Using VASP with PBEsol, a series of runs for Ga2AsP (Cm) was made to locate the biaxial strain in the (100) plane that gives a density of 4.911 g/cm³ to within 0.010 g/cm³. Only the settings -3, -2, -1 and 0 % were accessible in the calculations.

The search begins at 0 %, where the result is 4.776 g/cm³.
It is known that stretching a crystal usually lowers its density. With the current value too low, -1 % is chosen next and yields 4.845 g/cm³.
A straight line through the last two runs reaches the target at about -2.0 %. The nearest available setting is -2 %, which gives 4.914 g/cm³.
With this value inside the tolerance, the search is complete.

In the table that follows, each run mentioned above appears in the order in which it was performed.

| strain (%) | density (g/cm³) |
|---|---|
| 0 | 4.776 |
| -1 | 4.845 |
| -2 | 4.914 |